**Matching a desired ionisation energy within a set of films that contain gallium**

The question here is which of 14 films that contain gallium has an ionisation energy of 4.84 eV, within 0.03 eV. The ionisation energy is calculated one candidate at a time with PBEsol in GPAW 26.7.0.

Previous calculations have established the mean nearest-neighbour distance of each candidate. These values are collected here.

\begin{tabular}{lrrr}
\hline
candidate & crystal structure & film & mean nearest-neighbour distance (Å) \\
\hline
Ga3InAs4(010) & Cm & 8.2 Å & 2.46 \\
GaSb(110) & zinc blende & 17.3 Å & 2.64 \\
GaInAs2(11-20) & R3m & 8.3 Å & 2.50 \\
Ga2InSbAs2(100) & Imm2 & 6.3 Å & 2.52 \\
AlGa2SbAs2(010) & Imm2 & 8.3 Å & 2.49 \\
GaInSb2(11-20) & R3m & 4.5 Å & 2.66 \\
AlGa2As2P(11-20) & P3m1 & 4.0 Å & 2.36 \\
Ga4InAs5(100) & I-4 & 4.6 Å & 2.54 \\
Ga2CS(11-20) & R3m & 10.5 Å & 2.06 \\
GaCuSe2(110) & I-42d & 4.0 Å & 2.35 \\
AlGa2Sb2As(100) & Imm2 & 8.5 Å & 2.55 \\
GaCuS2(110) & I-42d & 5.6 Å & 2.24 \\
GaAs(10-10) & wurtzite & 6.9 Å & 2.42 \\
GaInTl2Se4(110) & P2/m & 6.8 Å & 2.63 \\
\hline
\end{tabular}

Among films that contain gallium, a larger mean nearest-neighbour distance has mostly gone together with a lower ionisation energy in earlier results. The search uses this as a guide.

1. Starting with GaCuSe2(110), we obtain an ionisation energy of 5.61 eV.
2. This is too high, so a crystal with a larger mean nearest-neighbour distance is next: GaInSb2(11-20), whose mean nearest-neighbour distance is 2.66 Å. It gives 4.86 eV.

This crystal is the one sought, and the search ends with two runs in total.